At which biaxial strain in the (100) plane does the volume per atom of SnO2 (rutile) come to 12.51 Å³? We accept results within 0.01 Å³. The calculations use PBEsol in SIESTA. The runs are limited to -0.75, 0, +0.75 and +1.5 %.

At 0 %, the first run gives 12.57 Å³.

The value so far is too high. We know that stretching a crystal usually gives it more volume. So the next run used -0.75 %. It gave 12.51 Å³.

So the target of 12.51 Å³ is met within the tolerance. It took two runs.